The search described below seeks the strain along [001] under uniaxial stress at which Si7SnC8 (Cm) has a band gap of 1.563 eV, within 0.020 eV, with every run done with LDA in CP2K. The crystal structures used here had been relaxed beforehand with PBE. Runs are available at -4.5, -3, -1.5 and 0 % and at no other settings, which means the setting in question can only be one of these.

A first calculation at 0 % yields 1.692 eV. With the first run placed at an extreme setting and its result too high, the remaining choices all lay on one side of it. The search therefore continued with -3 %, and the result there was 1.570 eV. That is close enough to 1.563 eV to fall within the tolerance, and no further runs were needed.